Using BLYP in SIESTA, we look for a crystal with a band gap of 2.29 eV, within 0.10 eV, among 13 crystals that contain oxygen. The candidates are calculated one by one. The table below lists the formation energy for each candidate, taken from earlier calculations.

```
candidate	formation energy (eV/atom)
PbTiO3 (Amm2)	-2.49
V2CuO6 (C2/m)	-2.11
CoAgO2 (P6_3mc)	-0.84
NaLaSn2O6 (I-42m)	-2.04
K2TaNbO6 (R3m)	-2.82
KNaTaNbO6 (R3)	-2.80
GaInO3 (R-3)	-1.60
Zn5CdO6 (Cm)	-1.51
Ca2HfSnO6 (Amm2)	-2.79
SrCaTiSnO6 (Pmmm)	-2.74
Mn2CoSnO6 (R3)	-1.48
Nb2O5 (C2/c)	-2.93
KTaO3 (R-3)	-2.87
```

We pick candidates with one trend in mind. In earlier results for crystals that contain oxygen, a higher formation energy mostly came with a smaller band gap. Starting with CoAgO2, we get a band gap of 0.00 eV. The result is below the target. We therefore pick a crystal with a lower formation energy, V2CuO6 (-2.11 eV/atom), and get 0.48 eV. The value is too low, so we choose Nb2O5, which has a lower formation energy of -2.93 eV/atom. The calculation gives 2.31 eV. This lies within the tolerance of the target, so we have found our crystal.